### Locating the pressure at which BaAl4 (I4/mmm) attains a prescribed lattice parameter a

Calculations with PBEsol in VASP 6.6.1 are used to determine the pressure at which BaAl4 (I4/mmm) attains a lattice parameter a of 4.5333 Å, to within 0.0080 Å. The calculations, however, can be carried out only at the settings 0, 2, 4 and 6 GPa, and the answer must therefore be sought among these values.

Starting at 6 GPa, one obtains 4.3665 Å. It is known that pressure usually shortens the lattice parameters. With the current value too low, this fixes the side on which the search must continue, and the run with 2 GPa returned 4.4685 Å.

Drawing a straight line through the last two points, one expects the target near −0.5 GPa. The run at 0 GPa, the nearest setting to this, yields 4.5278 Å. This lies within the tolerance, and the search ends here.